Search over pressure for a chosen band gap of AlGa2BN4 (P3m1)

I looked for the pressure that gives AlGa2BN4 (P3m1) a band gap of 3.477 eV, allowing 0.010 eV either way. The calculations use r2SCAN in VASP. I used structures relaxed with PBEsol as input for these calculations. The available runs cover 0, 2, 4, 6 and 8 GPa and nothing in between.

At 4 GPa the result is 3.613 eV. The value is too high. With a single run I cannot tell the direction, so I make a second run at 2 GPa, which gives 3.550 eV. By a linear estimate from the last two runs, the target lies near -0.3 GPa. I run the closest available setting, 0 GPa, and get 3.483 eV. This result meets the target within the tolerance, and three runs were enough.